# Matching a required minimum direct gap across crystals of three elements

To determine which of 10 crystals of three elements has a minimum direct gap of 2.019 eV (tolerance 0.050 eV), successive r2SCAN+rVV10 calculations were performed in VASP 6.6.1, one candidate at a time. Prior to these calculations, all structures were relaxed with PBE+D3(BJ).

The mean atomic mass, which is already known for every candidate, is listed below.

```json
[
  {"candidate": "ZrHf3Se8 (P2/m)", "mean atomic mass (u)": 104.87},
  {"candidate": "HfSeS (P-3m1)", "mean atomic mass (u)": 96.51},
  {"candidate": "Bi2TeSe (P3m1)", "mean atomic mass (u)": 156.13},
  {"candidate": "Mo4Se3S5 (P3m1)", "mean atomic mass (u)": 65.08},
  {"candidate": "W2TeSe3 (P2_1/m)", "mean atomic mass (u)": 122.03},
  {"candidate": "AlB7N8 (Cmm2)", "mean atomic mass (u)": 13.42},
  {"candidate": "BeGeS3 (R3m)", "mean atomic mass (u)": 35.56},
  {"candidate": "WSeS (P3m1)", "mean atomic mass (u)": 98.29},
  {"candidate": "ZrSeS (P-3m1)", "mean atomic mass (u)": 67.42},
  {"candidate": "In2PBr (Pmn2_1)", "mean atomic mass (u)": 85.13}
]
```

The selection relied on a trend seen in earlier results for crystals of three elements, in which a higher mean atomic mass usually accompanies a smaller minimum direct gap. We began with ZrHf3Se8, for which the minimum direct gap was calculated to be 0.668 eV. With the result below the target, the search moved to Mo4Se3S5, whose mean atomic mass is lower at 65.08 u, and obtained 0.910 eV. The result lies below the target. The next candidate, BeGeS3, has a lower mean atomic mass (35.56 u) and gave 1.369 eV. To raise the value, a candidate with a lower mean atomic mass was selected. AlB7N8, with 13.42 u, gave 4.661 eV. The search was therefore concluded without a match. The results, taken together with the guiding rule, place the mean atomic mass of the sought crystal between 13.42 u and 35.56 u, whereas no remaining candidate lies in that interval. Of the crystals examined, BeGeS3 came nearest, with 1.369 eV.